### Co2Ir (CdI2 type): finding the pressure that gives the wanted Fermi velocity

Aim: find the pressure at which Co2Ir (CdI2 type) has a Fermi velocity of 3.25 ×10⁵ m/s, within 0.01 ×10⁵ m/s. The runs use PBE in FLEUR MaX-R8.1. The geometries used here come from an earlier relaxation with PBEsol. For reference, the available settings are 0, 5, 10 and 20 GPa, and no others.

At 0 GPa the calculation returns 3.21 ×10⁵ m/s.

Value too low on the first run, at the limit of the range. With only one side left to try, 10 GPa is the obvious next step. It returns 3.29 ×10⁵ m/s.

By a linear estimate the target sits at about 5.0 GPa, so the next run is at the nearest available setting, 5 GPa. Result: 3.25 ×10⁵ m/s.

This meets the target of 3.25 ×10⁵ m/s to within the tolerance, and the search ends.